Target mean nearest-neighbour distance of Ba2TiNbO6 (P4/mmm) and the biaxial strain in the (001) plane that yields it

Calculations with PBE in GPAW determine at which biaxial strain in the (001) plane the mean nearest-neighbour distance of Ba2TiNbO6 (P4/mmm) comes to 2.1925 Å within 0.0020 Å. The available settings are limited to -2, -1, 0, +1 and +2 %.

The first run, at +1 %, gives 2.1992 Å. The current value is too high. Since stretching a crystal usually moves its atoms apart, the next run uses 0 % and gives 2.1936 Å. This value is within the tolerance, which ends the search.